## Matching a target density within crystals of space group R-3m

Which of 11 crystals of space group R-3m has a density of 6.8 g/cm³, within 0.1 g/cm³? We calculate the density one candidate at a time with PBE+D3 in SIESTA 5.4.2. We already know the mean atomic mass of all candidates, as the following table shows.

```
candidate  mean atomic mass (u)
Mg2AsCl                    39.7
InCuO2                     52.6
KLaO2                      52.5
NaBiS2                     74.0
RbLaO2                     64.1
Mg2AsBr                    50.9
NaLaO2                     48.5
Bi2SO2                     96.4
InAgO2                     63.7
B6Sb                       26.7
Bi2S3                     102.8
```

The search relies on earlier results for crystals of space group R-3m, in which a higher mean atomic mass mostly comes with a higher density.

First we calculate InCuO2 and obtain 6.1 g/cm³.

The result is too low, so we move to a crystal with a higher mean atomic mass: InAgO2, with 63.7 u. It gives 6.9 g/cm³.

With this result the crystal matches 6.8 g/cm³, and the search stops after two runs.